The task is to find, among 10 crystals of space group R3, a crystal with a density of 3.437 g/cm³, give or take 0.100 g/cm³. We compute the candidates one by one with PBEsol in VASP 6.6.1. For all candidates, the mean atomic mass is known in advance:

| candidate | mean atomic mass (u) |
|---|---|
| GaIn6As7 | 91.6 |
| NiRu3Si4 | 59.3 |
| LaFeRu2O6 | 49.3 |
| Ga2InP3 | 57.9 |
| Li2Ta2Te3O3 | 80.7 |
| Li2V2Te3O3 | 54.7 |
| B6PN5 | 13.8 |
| Li2Nb2Te3O3 | 63.0 |
| V3Al3N8 | 24.7 |
| TiMn2SnO6 | 37.2 |

Among crystals of space group R3, mean atomic mass and density mostly rise together: a higher mean atomic mass tends to mean a higher density. This guides our choice.

1. First candidate: GaIn6As7, with 5.557 g/cm³.
2. Above target. NiRu3Si4 has a lower mean atomic mass, 59.3 u, and gives 7.902 g/cm³.
3. For NiRu3Si4, the value moved away from the target. The mean atomic mass does not explain everything, so we keep searching. Since the result is too high, the next candidate has a lower mean atomic mass: B6PN5, at 13.8 u, giving 3.376 g/cm³.

The result meets the target of 3.437 g/cm³, so this is our crystal.